## Dependence of the density of states near the Fermi level of HfB2 (P6/mmm) on share of Hf replaced by Sc

This section determines, by PBEsol calculations in VASP, the share of Hf replaced by Sc for which the density of states near the Fermi level of HfB2 (P6/mmm) is 0.30 states/eV per atom, within 0.01 states/eV per atom. No settings other than 0, 25, 50, 75 and 100 % are accessible to calculation.

At 0 %, the first run yields 0.09 states/eV per atom. The value from the first run was too low, and that run already used an extreme setting. So the search can only go one way. 25 % comes next and gives 0.14 states/eV per atom. The next run continues in the same direction, to 75 %, as the last step did not go far enough. It gives 0.25 states/eV per atom. A linear estimate from the last two runs places the target near 98 %. The closest available setting is 100 %, which gives 0.30 states/eV per atom. As this is within the tolerance of the target value, no further runs were made. The search required four runs.